# Finding the pressure that gives Ba3ZrSn2O9 (P4/mmm) a set band gap

SIESTA 5.4.2 calculations with LDA guide the search. The target is a band gap of 1.48 eV for Ba3ZrSn2O9 (P4/mmm), within 0.03 eV. We vary the pressure. We take the structures as relaxed with PBEsol. The runs exist for 0, 2, 4, 6 and 8 GPa, and for no other settings.

The first run, at 0 GPa, gives 1.20 eV.

With the first run placed at the extreme end of the range and its result too low, the search could only move in one direction. 4 GPa was therefore tried next, giving 1.48 eV.

We are within the tolerance now, and the search stops after two runs.